For Tl2O (single layer), the biaxial strain in its plane is sought at which the electron affinity equals 3.860 eV within a tolerance of 0.020 eV. The calculations are done with PBE+SOC in SIESTA 5.4.2. Only the settings -3, -1.5, 0, +1.5 and +3 % are available for the runs.

A first run is made at 0 %. It gives 3.635 eV. The value is too low, but the direction in which to move is not yet known. A second run is therefore made at -3 %, giving 3.873 eV. The result agrees with the target of 3.860 eV within the tolerance, so the search is complete after two runs. Interpolated between the runs, the value 3.860 eV itself lies at about -2.84 %.